**Searching crystals of space group R-3m for a wanted minimum direct gap**

The goal is to find, among 10 crystals of space group R-3m, one with a minimum direct gap of 1.012 eV to within 0.100 eV. We compute the minimum direct gap candidate by candidate, using revPBE in Quantum ESPRESSO. Just so it's clear where the structures come from, they had been relaxed with PBEsol beforehand, not with the method used for these values. Already known for each candidate is its mean atomic mass, shown below.

```
candidate  mean atomic mass (u)
Y2In3N5                      59
Cs4PdPt                     139
Mg3ZnO4                      25
Y2Al3N5                      33
MgO                          20
ScInN2                       47
K4PdPt                       76
MgZnO2                       30
Li5NCl2                      15
SiGe5N8                      36
```

Earlier results for crystals of space group R-3m show that those with a higher mean atomic mass mostly have a smaller minimum direct gap, so we use that to choose.

1. Starting with Y2In3N5, we get a minimum direct gap of 1.408 eV.
2. The result exceeds the target, and the search turns to a higher mean atomic mass. The choice is K4PdPt, at 76 u, which yields 0.996 eV.

So this is the crystal we were looking for.